Crystals of space group P4/mmm that contain carbon with a chosen elastic constant C44

Which of these 14 crystals of space group P4/mmm that contain carbon has an elastic constant C44 of 98 GPa, within 4 GPa? Each candidate is calculated in turn, with SevenNet-0 in SevenNet.

The table lists the formation energy of each candidate. The values come from earlier calculations.

```
candidate  formation energy (eV/atom)
ZrTaC2                          -0.76
TaNbC2                          -0.59
ZrHfCN                          -1.39
Mn6GeSnC2                       -0.12
TiTaC2                          -0.84
TaVC2                           -0.49
TaMoC2                          -0.26
La6ZnInC2                       -0.28
La6InHgC2                       -0.36
ZrHfAsC                         -0.59
Mn6InSnC2                       -0.05
Sr6SeCN2                        -0.35
Cd2Fe6CN                        -0.01
Mn6GaCdC2                       -0.07
```

Among crystals of space group P4/mmm that contain carbon, earlier results link the two properties. When the formation energy is higher, the elastic constant C44 is mostly lower. The choice follows this.

The search begins with ZrHfCN, whose elastic constant C44 is 107 GPa.

The last result is too high. So a crystal with a higher formation energy is next: TiTaC2, with -0.84 eV/atom. It gives 98 GPa.

The result is within the tolerance. The search ends with this crystal.